# Searching films that contain indium for a target surface energy

We search 8 films that contain indium for one with a surface energy of 0.894 J/m² within 0.030 J/m², calculating the surface energy with PBEsol in VASP for one candidate at a time.

The following table gives the mean nearest-neighbour distance of each candidate as obtained in earlier calculations.

```
candidate          crystal structure    film  mean nearest-neighbour distance (Å)
MgInBr3(001)                    Pnma  15.1 Å                                2.728
AlGa2In2P5(11-20)                R3m   7.9 Å                                2.372
LiInTe2(11-20)                  P3m1   9.0 Å                                2.702
InAlN2(010)                   Pna2_1  16.6 Å                                1.933
In3Sb2As(100)                  I-4m2   9.1 Å                                2.725
In5As2P3(11-20)                  R3m   6.3 Å                                2.560
InAs(110)                zinc blende  17.2 Å                                2.625
In2AgAsSe2(100)                I-4m2  10.7 Å                                2.591
```

The choice follows a trend from earlier results for films that contain indium: those with a larger mean nearest-neighbour distance mostly show a lower surface energy.

Starting with In5As2P3(11-20), we find a surface energy of 0.655 J/m². To bring the value up, we select AlGa2In2P5(11-20), whose mean nearest-neighbour distance of 2.372 Å is smaller, and obtain 0.739 J/m². The straight line through the last two results meets the target at a mean nearest-neighbour distance of about 2.025 Å, so InAlN2(010), with 1.933 Å, comes next. It gives 1.879 J/m². Search terminated without result. From the results so far and the search rule, the sought crystal should have a mean nearest-neighbour distance between 1.933 Å and 2.372 Å. None of the untried candidates falls in this interval. Closest value obtained: 0.739 J/m², for AlGa2In2P5(11-20).